Our question is this: which biaxial strain in the (001) plane brings the volume per atom of Ta3NbAs3P (C2) to 17.866 Å³, to within 0.030 Å³? To find out, we run calculations with PBE in VASP 6.6.1. For this question, the runs are limited to 0, +0.8, +1.6 and +2.4 %. Other settings cannot be computed here.

We start at 0 % and get 17.212 Å³. The value so far is too low. Since stretching a crystal usually gives it more volume, the next run uses +1.6 %, and it gives 17.653 Å³. With a straight line through the two latest results, we expect the target near +2.37 %. The nearest setting we have is +2.4 %, and there we get 17.875 Å³. This result is within the tolerance, and we are done after three runs.